## Search over pressure for a target lattice parameter a of CuPd (CsCl type)

Target: lattice parameter a of CuPd (CsCl type) equal to 2.955 Å (tolerance 0.004 Å). Varied: pressure. Method: HSE06, the unnamed code. The permitted settings are 0, 4, 8, 12 and 16 GPa. No other values can be requested.

Starting value: 3.001 Å at 0 GPa. 4 GPa is chosen next. The value so far is too high, and pressure usually shortens the lattice parameters. The run with 4 GPa gives 2.976 Å. From the last two points, a straight line predicts the target at about 7.4 GPa. Running at 8 GPa, the nearest available value, gives 2.955 Å. The result matches 2.955 Å within the tolerance. The search ends after three runs.

For reference, the complete list of runs follows, ordered by time of execution.

| pressure (GPa) | a (Å) |
|---|---|
| 0 | 3.001 |
| 4 | 2.976 |
| 8 | 2.955 |